Screening arsenic-doped crystals for a desired substitution energy

The aim is to identify which of 12 arsenic-doped crystals has a substitution energy of 2.178 eV, to within 0.060 eV. The substitution energy is calculated with r2SCAN+D3(BJ) in VASP 6.6.1, one candidate at a time. The following table lists the change in volume per atom of the candidates, taken from earlier calculations.

```
candidate   crystal structure                      defect  change in volume (%)
Sb4Te5Se                  R3m  As-doped, cell of 40 atoms                 -1.43
ZrHf3Se8                 P2/m  As-doped, cell of 24 atoms                 -1.33
Mo4TeSe4S3                 Pm  As-doped, cell of 24 atoms                 -0.98
TiTaMo2S8                Pmm2  As-doped, cell of 48 atoms                  0.30
WSeS                    P-3m1  As-doped, cell of 24 atoms                 -0.73
PtSnS4                  P-3m1  As-doped, cell of 24 atoms                 -1.07
NbSn2S6                 P-3m1  As-doped, cell of 36 atoms                  0.28
TaNbW2Se8                Pmm2  As-doped, cell of 24 atoms                 -0.12
SbI3                      R-3  As-doped, cell of 32 atoms                 -1.19
WTeSe                  P6_3mc  As-doped, cell of 24 atoms                 -0.76
W2Mo2Se7S                  Pm  As-doped, cell of 24 atoms                 -0.95
NbMo3Se8                P-6m2  As-doped, cell of 36 atoms                 -0.51
```

As earlier results for arsenic-doped crystals show, those with a larger change in volume per atom mostly have a higher substitution energy as well, and this relationship informs the order in which candidates are examined. The calculation for As-doped NbSn2S6, taken first, gives 1.608 eV. This value is too low, so a crystal with a larger change in volume per atom is considered next: As-doped TiTaMo2S8, whose change in volume per atom is 0.30 %. It gives 2.188 eV. With this result, the crystal sought has been found, the target of 2.178 eV having been met after two runs.